**Finding the biaxial strain in the (001) plane that gives K4Ag2BiAs (Amm2) a wanted minimum direct gap**

We look for the biaxial strain in the (001) plane that brings the minimum direct gap of K4Ag2BiAs (Amm2) to 1.21 eV, allowing a deviation of 0.01 eV. The runs are PBEsol calculations carried out in VASP. Here the available settings are -1.5, 0, +1.5 and +3 %, and results exist for no others.

At 0 %, the first run gives a value of 1.16 eV.

Since the result is too low and a single point gives no direction, a second run at -1.5 % is needed. It yields 1.21 eV.

Since this lies within the tolerance of the target value, we stop here, having made two runs in total.